We vary the strain along [100] under uniaxial stress for NiCuIrRu (Pmm2). The goal is a density of 13.363 g/cm³, within 0.004 g/cm³. The calculations use PET-OMat-S in UPET 0.3.1. Only a fixed set of settings is available. These are -1.5, -1, -0.5 and 0 %.

We start at -1 %. The result is 13.424 g/cm³. The result so far is too high. We know that stretching a crystal usually lowers its density. So the next run uses -0.5 %. It gives 13.394 g/cm³. The last two runs give a linear estimate of about +0.02 %. The nearest available setting is 0 %. There we get 13.365 g/cm³. The result agrees with 13.363 g/cm³ within the tolerance. The search ends after three runs.